Finding the strain along [001] under uniaxial stress at which CsZn4P3 (P4/mmm) has a desired volume per atom

Using VASP with r2SCAN, we searched for the strain along [001] under uniaxial stress that brought the volume per atom of CsZn4P3 (P4/mmm) to 21.276 Å³, within a tolerance of 0.030 Å³. Only the settings -1.2, 0, +1.2 and +2.4 % were available for the calculations.

We started at 0 % and obtained 21.453 Å³. Because stretching a crystal usually gives it more volume and the last result was too high, the search proceeded to -1.2 %. This run gave 21.280 Å³. With this value within the tolerance, the search ended.